**Pressure and the mean nearest-neighbour distance of IrSn2 (fluorite)**

Calculations with PBEsol in GPAW were used to find at which pressure the mean nearest-neighbour distance of IrSn2 (fluorite) came to 2.7413 Å, within 0.0010 Å. Runs were possible only at 0, 1, 2 and 3 GPa.

The search began at 1 GPa, which gave 2.7373 Å.

The value so far was too low. Since pressure usually brings the atoms closer together, the next run used 0 GPa, which gave 2.7441 Å.

No setting met the target. The target of 2.7413 Å lay between the results for the neighbouring settings 0 GPa and 1 GPa, but neither result was within the tolerance. The closest was 0 GPa, with 2.7441 Å. A straight line between the two results reaches the target at about 0.4 GPa.